We seek, among 10 crystals that contain selenium, a crystal whose density is 4.44 g/cm³ to within 0.10 g/cm³. Each candidate is calculated in turn using PBE in VASP. For all candidates, the mean atomic mass is available beforehand:

```
candidate  structure  mean atomic mass (u)
Nb2PdSe4         P-1                  86.9
ZnBe3Se4       P-4m2                  51.0
CdHg3Se4       P-4m2                 128.8
GaInSeS4        Imma                  56.0
Be3Se2S        I-4m2                  36.2
ZrHfSe4       P6/mmm                  97.6
AgSn2SeI3       P4mm                 115.0
Ge2SnSe3      I4/mmm                  83.5
ZnSe              Cm                  72.2
Nb2PdSe5      P4/mmm                  85.9
```

For crystals that contain selenium, earlier results indicate that the density is mostly higher where the mean atomic mass is higher. The choice of candidates follows this trend.

For Nb2PdSe4, the first candidate, the calculation gives 7.13 g/cm³.

This result is too high. A crystal with a lower mean atomic mass is tried next. That is Be3Se2S, with a mean atomic mass of 36.2 u. It gives 3.67 g/cm³.

A linear estimate based on the last two runs points to a mean atomic mass of about 47.5 u. ZnBe3Se4, at 51.0 u, is the nearest remaining choice and gives 4.45 g/cm³.

This crystal is the one sought, and the search ends.